## Exercise: a search through crystals of three elements for a chosen elastic constant C11

Which of 14 crystals of three elements has an elastic constant C11 of 205.7 GPa, within 10.0 GPa? We calculate the elastic constant C11 with MACE-MPA-0 in MACE 0.3.16, one candidate at a time. From earlier calculations we already know the mean nearest-neighbour distance of every candidate. Here they are:

```
candidate,mean nearest-neighbour distance (Å)
Ti4GeC3 (P-43m),2.12
MgP2O6 (P4_2/mnm),1.74
FeNi2Ir (Heusler),2.53
ScAlAu (half-Heusler),2.74
TiNbC (R3m),2.14
Be3HgO4 (I-42m),1.76
Gd2SeO2 (P-3m1),2.46
Ga3In2Sb5 (R3m),2.73
NiCu2Pt (R3m),2.56
MgFeCo2 (P4/mmm),2.50
LaMgSi (I4_1md),2.84
CaZnO2 (R-3m),2.26
Hg2TeSe (P3m1),2.76
Ti2CdHg (Heusler),2.91
```

For crystals of three elements, a larger mean nearest-neighbour distance mostly goes with a lower elastic constant C11, according to earlier results. This helps us decide which candidate to try. For LaMgSi, our first candidate, the calculation gives 95.5 GPa. Since we are below the target, we move to a smaller mean nearest-neighbour distance and try Gd2SeO2, with a mean nearest-neighbour distance of 2.46 Å. This gives 174.1 GPa. The last two results, joined by a straight line, point to a mean nearest-neighbour distance of about 2.31 Å. Among those left, CaZnO2 is closest at 2.26 Å. It gives 208.3 GPa. That meets the target of 205.7 GPa within the tolerance, so this is the crystal we wanted.